The question was which of 11 crystals that contain nitrogen came to a mean nearest-neighbour distance of 1.696 Å, within 0.020 Å. Candidates were calculated one after the other with PET-OMat-S in UPET 0.3.1.

The table gives the known mean atomic mass of every candidate.

```
candidate   structure  mean atomic mass (u)
Al4Ga3BN8          Pm                 27.50
Al5AsP3N           Cm                 31.68
AlGaB2N4         P3m1                 21.79
AlGa2BN4          R3m                 29.16
Ta6CN2          P-31c                125.08
Hf2TaWN2         P4mm                124.96
LiNbN2           R-3m                 31.96
ZrW2MoN4         P3m1                 76.36
Ti3Nb2C2N3       Imm2                 39.55
InAlN2         Pmn2_1                 42.45
Sc3Al2InN6         Cm                 32.31
```

Among crystals that contain nitrogen, a higher mean atomic mass had mostly gone with a larger mean nearest-neighbour distance in earlier results. The search was steered by this. A first calculation on InAlN2 gave a mean nearest-neighbour distance of 1.961 Å. The last result was above the target. Next was AlGaB2N4, chosen for its lower mean atomic mass of 21.79 u, and it gave 1.683 Å. The value fell within the tolerance, so the search ended with this crystal.